The question for this entry: at which biaxial strain in the (0001) plane does the density of InBSbN (P3m1) reach 6.665 g/cm³, within 0.020 g/cm³? We answer it with LDA calculations in Quantum ESPRESSO. Calculations can be done at -1.2, 0, +1.2 and +2.4 %, and at no other setting.

The first run, at 0 %, gives 6.534 g/cm³.

Our last value was too low, and since stretching a crystal usually lowers its density, we know where to look next. The run at -1.2 % gives 6.664 g/cm³.

This is within the tolerance, and the search is complete after two runs.